# Pressure needed for a chosen lattice parameter c in SrBi2O6 (P-31m)

Target: a lattice parameter c of 5.16 Å for SrBi2O6 (P-31m), within 0.02 Å. I vary the pressure and calculate with HSE06, using VASP 6.6.1. My choice is limited to 0, 2.5, 5 and 7.5 GPa.

First run, at 0 GPa: 5.39 Å. So far the result is too high. I know that pressure usually shortens the lattice parameters. That points to 2.5 GPa, and there I got 5.27 Å. From a straight line through the last two runs: about 4.8 GPa. Next run at 5 GPa, the closest I can use. Result: 5.17 Å. That meets the target of 5.16 Å, and I end the search.